We search 10 crystals that contain silicon for a bulk modulus of 110.68 GPa, within 5.00 GPa, with one GFN1-xTB calculation in tblite 0.8.0 per candidate.

The volume per atom of each candidate, known from earlier calculations, is listed below.

```
candidate	structure	volume per atom (Å³)
TaSi3Ge3C	Cm	19.00
Si2Sn	I-4m2	25.14
GeSiC2	P4/mmm	9.86
Si5SnC6	Cm	11.55
Si5Ge3	P-43m	22.84
TiSi4C5	I-4m2	11.30
SiGe	rock salt	18.37
Si6SnPb	P-42m	25.19
Si6Ge5Sn	P31m	23.62
SiGe3Sn2	P3m1	26.36
```

Since earlier results for crystals that contain silicon show that a larger volume per atom mostly goes with a lower bulk modulus, the choice follows this trend.

1. The first candidate, Si2Sn, gives 74.47 GPa.
2. Too low. The next candidate has a smaller volume per atom: Si5Ge3, at 22.84 Å³, gives 79.08 GPa.
3. This is too low, so a crystal with a smaller volume per atom follows: TaSi3Ge3C (19.00 Å³), which gives 83.66 GPa.
4. Since the result is too low, we turn to a smaller volume per atom and take Si5SnC6 (11.55 Å³). It gives 197.14 GPa.
5. A linear estimate from the last two results places the target at a volume per atom of about 17.23 Å³. The closest remaining candidate is SiGe, at 18.37 Å³, which gives 109.83 GPa.

This result is within tolerance of the target, so this is the crystal sought.